Calculations with HISS in the unnamed plane-wave code are used to locate the strain along [001] under uniaxial stress at which Be4CdTe5 (I-4m2) has a uniaxial stress of 1.14 GPa, within 0.10 GPa. Calculations are available only at -1.6, -0.8, +0.8 and +1.6 %.

The first run, at +0.8 %, gives 0.60 GPa. It is known that more stretching needs more tensile stress. Given a result that is too low, the search continued with +1.6 %, which gave 1.21 GPa. The result is close enough to 1.14 GPa to lie within the tolerance, so the search stops here.